A search among crystals that contain niobium for a given density of states near the Fermi level

Which of 11 crystals that contain niobium has a density of states near the Fermi level of 0.58 states/eV per atom, to within 0.02 states/eV per atom? To answer this, candidates are calculated one after another with PBEsol, using the unnamed code.

For all candidates the mean atomic mass is available in advance. The values are as follows.

\begin{tabular}{lrr}
\hline
candidate & structure & mean atomic mass (u) \\
\hline
Ta2NbRu3 & P4/mmm & 126.34 \\
NbMoSi & P3m1 & 72.31 \\
CaNb2PbO6 & P4/mmm & 52.91 \\
NbW & R-3m & 138.37 \\
NbMnGa2 & Pmn2\_1 & 71.82 \\
Ti2NbCN2 & I4mm & 38.11 \\
Ti2NbMoN4 & Cmmm & 42.58 \\
TaNbGe2 & P-6m2 & 104.78 \\
TiNbPC & P4/mmm & 45.94 \\
ZrNb2CN2 & P3m1 & 52.84 \\
TiNbB2 & Amm2 & 40.60 \\
\hline
\end{tabular}

Among crystals that contain niobium, earlier results indicate that a higher mean atomic mass mostly goes with a higher density of states near the Fermi level. The selection of candidates is guided accordingly.

The first candidate is Ti2NbMoN4, whose density of states near the Fermi level comes out as 0.49 states/eV per atom. Because the result is too low, a candidate with a higher mean atomic mass followed, namely CaNb2PbO6 with 52.91 u. The calculated value is 0.33 states/eV per atom. For CaNb2PbO6, the rule of thumb did not hold: the result moved away from the target. Evidently more than the mean atomic mass is involved, and the search proceeds. Since the value falls short of the target, the next candidate was chosen with a higher mean atomic mass. This is NbMoSi, at 72.31 u, and the result was 0.65 states/eV per atom. The last two results, taken on a straight line, point to a mean atomic mass of approximately 68.07 u. This is best matched among the remaining crystals by NbMnGa2, with 71.82 u. The result was 0.58 states/eV per atom. This crystal meets the requirement, and the search is accordingly closed.